The task is to find which of 12 films that contain tellurium has an electron affinity of 1.70 eV, within 0.10 eV. We shall calculate the electron affinity with r2SCAN+D3(BJ) in VASP, taking one candidate after another. The crystal structures used here had already been relaxed with PBEsol, which is a different method.

From earlier calculations we already know the band gap of each candidate:

```
candidate	crystal structure	film	band gap (eV)
CdHgTeS(11-20)	P3m1	6.6 Å	1.7
ZnTe(11-20)	wurtzite	8.5 Å	2.6
LaBiTeO2(101)	–	8 Å, La at the surface	1.6
Be2Cd3TeS4(100)	I-4m2	3.9 Å	1.7
Mg3Te2S(11-20)	P-3m1	10.0 Å	1.0
Na2Li2TeSe(11-20)	R3m	4.7 Å	2.9
Zn2TeS(11-20)	P3m1	4.0 Å	3.4
Sb4Te3Se3(010)	C2/m	8.3 Å	0.8
Bi2TeO2(101)	–	8 Å, Bi at the surface	1.2
BiAsTeO2(101)	–	8 Å, As at the surface	0.9
Hg2TeSe(110)	Pmc2_1	7.7 Å	0.9
BiSbTeO2(101)	–	8 Å, Sb at the surface	1.2
```

For films that contain tellurium, earlier results suggest that the electron affinity is mostly smaller where the band gap is larger. This is our guide in choosing the next candidate.

The search starts with BiAsTeO2(101), for which we obtain 4.59 eV. The result is above the target, so the next candidate should have a larger band gap. We choose Na2Li2TeSe(11-20), with 2.9 eV, and get 1.66 eV. The result is near enough to 1.70 eV, and this crystal is the one we wanted.